### Search over pressure for a chosen lattice parameter a of BeS (wurtzite)

For BeS (wurtzite), the pressure giving a lattice parameter a of 3.384 Å, to within 0.009 Å, was sought through a series of calculations with PBE in VASP 6.6.1. Only the settings 0, 5, 10 and 20 GPa were open to calculation.

The first run, at 0 GPa, gave 3.440 Å. The value so far was too high. Since pressure usually shortens the lattice parameters, the next run used 10 GPa, which gave 3.335 Å. A straight line through the last two runs reached the target at about 5.3 GPa. The nearest available setting, 5 GPa, gave 3.383 Å. The target was reached at 5 GPa, where the result was 3.383 Å. In total, three runs were made.